How share of In replaced by Ga controls the lattice parameter c of Y2Sc2In3N7 (Imm2)

At what share of In replaced by Ga does the lattice parameter c of Y2Sc2In3N7 (Imm2) reach 22.691 Å, within 0.050 Å? Calculations with r2SCAN in the unnamed code answer this. We may pick from 0, 33.3, 66.7 and 100 %. No other setting can be run.

The first run, at 0 %, gives 22.958 Å. The first run used the setting at one end of the range. Its result was too high. Only settings on one side remain, so 66.7 % comes next. It gives 22.325 Å. Next comes a linear estimate. The last two runs point to about 28 %. At 33.3 %, the closest setting, the result is 22.683 Å. The result matches 22.691 Å within the tolerance. We stop here.